# Determination of the biaxial strain in the (10-10) plane required for a given Fermi velocity of PtRh (R-3m)

The question is at which biaxial strain in the (10-10) plane the Fermi velocity of PtRh (R-3m) reaches 4.47 ×10⁵ m/s, within 0.01 ×10⁵ m/s. It is answered by calculations with LDA (VWN) in FLEUR MaX-R8.1. The geometries on which these values rest were obtained by relaxation with PBEsol. At settings other than -4.5, -3, -1.5 and 0 %, no runs could be done.

A first run is made at -3 %. It gives 4.54 ×10⁵ m/s. The value lies above the target. To establish the direction of change, a further run is made at -4.5 %, which yields 4.61 ×10⁵ m/s.

Drawing a straight line through the two most recent results gives an estimate of about -1.5 %. At the nearest available setting, -1.5 %, the value is 4.47 ×10⁵ m/s. With this value the tolerance is met, and the search is complete.